Adjusting the pressure to set the Drude plasma energy of CoSi2 (fluorite)

For CoSi2 (fluorite), the question is which pressure brings the Drude plasma energy to 6.60 eV, within 0.01 eV. Runs with PBEsol in Quantum ESPRESSO settle it. Only a discrete set of settings can be examined here, namely 0, 3, 6 and 12 GPa.

A first calculation at 0 GPa yields 6.47 eV. A value that is too low at the very edge of the range leaves only one side to search. Of the settings on that side, 6 GPa comes next. It gives 6.59 eV. The target of 6.60 eV is thus met within the tolerance, and the search ends.